Worked exercise: setting the minimum direct gap of Zr2N2O (P1) through the strain along [001] under uniaxial stress

Task: find the strain along [001] under uniaxial stress that gave Zr2N2O (P1) a minimum direct gap of 1.83 eV, to within 0.01 eV. The calculations were done with LDA in VASP 6.6.1. The calculations started from structures that had been relaxed with PBE. Calculations were limited to the settings -4.5, -3, -1.5 and 0 %.

A first run was made at 0 %. It gave 1.86 eV.

With the first run at the end of the available range and its result too high, every remaining candidate lay on one side. We took −3 % next and obtained 1.78 eV.

Drawing a straight line through the last two results, we estimated the target at about −1.1 %. We ran at −1.5 %, the nearest available setting, and obtained 1.83 eV.

This fell within the tolerance, so the search was complete after three runs.